Which of these 13 crystals that contain nickel has a maximum zone-centre phonon frequency without LO shift of 746 cm⁻¹, within 9 cm⁻¹? To answer that, the candidates were calculated one at a time with LDA in SIESTA. For each candidate, the mean atomic mass is already known, as listed below.

| candidate | mean atomic mass (u) |
|---|---|
| NiTe2 (CdI2 type) | 104.63 |
| AlGaNi2 (Heusler) | 53.52 |
| CoNiO2 (R-3m) | 37.41 |
| CoNiSi4 (P4/mmm) | 38.33 |
| NiRu2 (Immm) | 86.94 |
| Ni3Se2 (R32) | 66.80 |
| NiCu7 (C2/m) | 62.94 |
| NiCu2Ag (P4/mmm) | 73.41 |
| NbNiPt (Imm2) | 115.56 |
| FeNiPt2 (P2/m) | 126.17 |
| ZnNiPt2 (C2/m) | 128.56 |
| NiAg (WC type) | 83.28 |
| ScNiSb (half-Heusler) | 75.14 |

A helpful pattern from earlier work on crystals that contain nickel is that those with a higher mean atomic mass mostly have a lower maximum zone-centre phonon frequency without LO shift. We can use that to decide which candidate to try. The first candidate is ZnNiPt2, and its maximum zone-centre phonon frequency without LO shift comes out at 263 cm⁻¹. This is less than the target, which points toward a lower mean atomic mass. CoNiO2, with 37.41 u, gives 740 cm⁻¹. This is close enough to the target of 746 cm⁻¹, so the search ends here, after two runs.